# A search among crystals that contain potassium for a chosen refractive index

Among 9 crystals that contain potassium, one was sought whose refractive index came to 2.46, to within 0.03. The candidates were calculated one by one with PBE, using the unnamed plane-wave code.

The table below lists the band gap of the candidates, taken from earlier calculations.

| candidate | band gap (eV) |
|---|---|
| KTlSnF6 (P3m1) | 4.673 |
| K3SI (R3) | 1.770 |
| K4GeCS6 (P-62m) | 1.550 |
| K2NaLiAu4S4 (Imm2) | 2.131 |
| KInSe2 (I-42d) | 1.410 |
| CsKSn4Cl10 (I422) | 3.049 |
| K4Na2Al2AsP3 (Cm) | 1.369 |
| KSn2Cl5 (I4/mcm) | 3.002 |
| K2PtF6 (P-3m1) | 2.542 |

Earlier results for crystals that contain potassium had shown that those with a larger band gap mostly had a lower refractive index, and this guided the choice. The first candidate was K2PtF6, whose refractive index came out at 1.52. This was too low, so a crystal with a smaller band gap was taken next: K4Na2Al2AsP3, whose band gap was 1.369 eV. It gave 2.47. This result met the target of 2.46 within the tolerance, so the crystal sought had been identified after two runs.